This section records a search among 12 crystals of space group Cm for one with a minimum optical phonon frequency of 68.7 cm⁻¹, within 3.0 cm⁻¹. Each candidate was calculated in turn with MACE-MPA-0 in MACE. I start from the bulk moduli obtained in earlier calculations, which the table below gives for each candidate.

| candidate | bulk modulus (GPa) |
|---|---|
| Si3Sn3Pb4 | 40 |
| Sc2TiSiO7 | 137 |
| Sr2Pb2As3Cl3 | 23 |
| Hf2Ta3MoC6 | 337 |
| Cu2GeTe3 | 42 |
| GaIn5Sb3As3 | 45 |
| Al5As4P | 87 |
| Zn3Al2SnO8 | 164 |
| MnFe5Ge2Sn2 | 82 |
| NbGa2SbO8 | 153 |
| Al3B3Bi2SbAs3 | 68 |
| AlGaIn4N6 | 128 |

Among crystals of space group Cm, earlier results show that those with a higher bulk modulus mostly have a higher minimum optical phonon frequency. I used this to guide the choice. For the first candidate, Al5As4P, the minimum optical phonon frequency is 93.2 cm⁻¹. Since the result is too high, the next candidate has a lower bulk modulus. I chose Sr2Pb2As3Cl3 (23 GPa), which gives 25.6 cm⁻¹. A straight line through the last two results puts the target at a bulk modulus of about 64 GPa. Of the remaining candidates, Al3B3Bi2SbAs3 comes nearest, at 68 GPa. It gives 70.6 cm⁻¹. This is the crystal sought, with a value that matches 68.7 cm⁻¹ within the tolerance.